We ask at which biaxial strain in the (0001) plane the strain normal to the plane of TaN (WC type) reaches 0.446 %, within 0.090 %, and answer this with calculations using PBE in SIESTA. We restrict the runs to -2.4, -1.2, +1.2 and +2.4 %, and no intermediate settings are computed.

A first run at +1.2 % returns -0.428 %. The current result is too low, and a crystal that is stretched in a plane usually gets thinner across it. The next run therefore uses -1.2 % and yields 0.465 %. This is within the tolerance of the target value, so the search ends.